The aim is an ionisation energy of 5.36 eV (tolerance 0.01 eV) for Ga2AsP (R3m), to be reached by adjusting the thickness of a film with (11-20) faces. All runs are carried out with VASP at the LDA level. Runs are limited to the following settings: 3.9, 5.8, 7.8 and 9.7 Å.

The search is begun at 7.8 Å, where 5.31 eV is found.

The value is below the target, and the direction of change is not yet known, so 5.8 Å is tried next. It gives 5.36 eV. With this result inside the tolerance, the search is complete after two runs.